Our aim is a lattice parameter b of 3.4386 Å for CoNiPt2Si4 (Pm), within 0.0020 Å, by choosing the pressure. We find the right setting through PBEsol calculations done with GPAW. For this question, results are available only for 0, 1.5, 3 and 6 GPa.

At 0 GPa, the first calculation yields 3.4532 Å. The result is too high. Physics helps with the next choice here: pressure usually shortens the lattice parameters. Following this, we move to 1.5 GPa, which gives 3.4437 Å.

By a linear estimate through the last two runs, the target lies near 2.3 GPa. The run at 3 GPa, the nearest available setting, gives 3.4352 Å. No available setting meets the target of 3.4386 Å. It lies between the results for the neighbouring settings 1.5 GPa and 3 GPa, yet both miss it by more than the tolerance. The best we can offer is 3 GPa, which gives 3.4352 Å, and a linear interpolation puts the target at roughly 2.4 GPa.

The table below lists all the runs described above, in the order in which they were carried out.

```
pressure (GPa)   b (Å)
0               3.4532
1.5             3.4437
3               3.4352
```